Screening crystals of space group I-4 for a wanted maximum zone-centre phonon frequency without LO shift

Goal: find, among 14 crystals of space group I-4, a crystal whose maximum zone-centre phonon frequency without LO shift is 291.9 cm⁻¹ give or take 20.0 cm⁻¹. Method: PET-OMAD-S, code: UPET 0.3.1, one crystal per run.

The table below lists the volume per atom of each candidate, taken from earlier calculations.

```
candidate   volume per atom (Å³)
CdSO4                      17.82
Ga2HgSe4                   25.29
Be2GeSnP4                  18.39
Si9C                       17.53
SiGe5N8                    11.00
SiSnPb2P4                  24.45
Ca2TiGeAs4                 24.62
InCdSbS4                   26.37
Li2AlGaSe4                 22.94
ZrSiGe2N4                  13.91
ZnCuAgSnS4                 20.77
Na2CuPS4                   20.42
GaInSb2N4                  15.77
AlHgBiTe4                  33.89
```

Among crystals of space group I-4, a larger volume per atom mostly goes with a lower maximum zone-centre phonon frequency without LO shift, according to earlier results. This tells us where to look first. We begin with Si9C and obtain 683.7 cm⁻¹. That is too high, so next we take a crystal with a larger volume per atom: InCdSbS4, whose volume per atom is 26.37 Å³. It gives 298.4 cm⁻¹. This is close enough to the target of 291.9 cm⁻¹, and the search ends with this crystal after two runs.